Problem: which of the 13 crystals that contain zinc has a shear modulus of 39 GPa, to within 1 GPa? The shear modulus is calculated with PET-OMat-S+D3(BJ) in UPET, one candidate at a time.

The following table lists the mean nearest-neighbour distance for each candidate, taken from earlier calculations.

| candidate | mean nearest-neighbour distance (Å) |
|---|---|
| ZnCdHgSe3 (P3m1) | 2.56 |
| Zn3TeSe2 (I-4m2) | 2.49 |
| ZnPbI4 (P3m1) | 3.04 |
| Zn4Be2Cd3Hg3S12 (Cm) | 2.32 |
| Zn6P3Br2Cl (P31m) | 2.36 |
| Zn4Te3S (Cm) | 2.49 |
| MgZn2CdSe4 (P3m1) | 2.49 |
| ZnCd3Se3S (Amm2) | 2.52 |
| Mg3Zn5Te2Se6 (P1) | 2.50 |
| ZnO (zinc blende) | 1.99 |
| Zn2TeSe (I-42d) | 2.51 |
| Mg3Zn3Te5S (P3m1) | 2.61 |
| ZnSnS3 (R-3) | 2.33 |

In earlier results for crystals that contain zinc, the mean nearest-neighbour distance and shear modulus mostly move in opposite directions, a larger mean nearest-neighbour distance going with a lower shear modulus. This shapes the choice.

The first candidate is ZnCd3Se3S. Its shear modulus comes out at 17 GPa. The result is too low, so a crystal with a smaller mean nearest-neighbour distance comes next: ZnO, with a mean nearest-neighbour distance of 1.99 Å. It gives 39 GPa. That matches the target within the tolerance, and the search is complete after two runs.